We want the strain normal to the plane of TaMn2 (P6_3/mmc) to come to -0.86 %, give or take 0.20 %, by changing the biaxial strain in the (0001) plane. Each run is a calculation with PBEsol in the unnamed plane-wave code. Only the following settings are available for runs: -1.6, -0.8, +0.8 and +1.6 %.

Starting at +1.6 %, we find -1.40 %.
Our current result is too low. We know that a crystal that is stretched in a plane usually gets thinner across it, and this tells us to move to +0.8 %. There the value is -0.72 %.
We have reached the target of -0.86 % within the tolerance, which ends the search.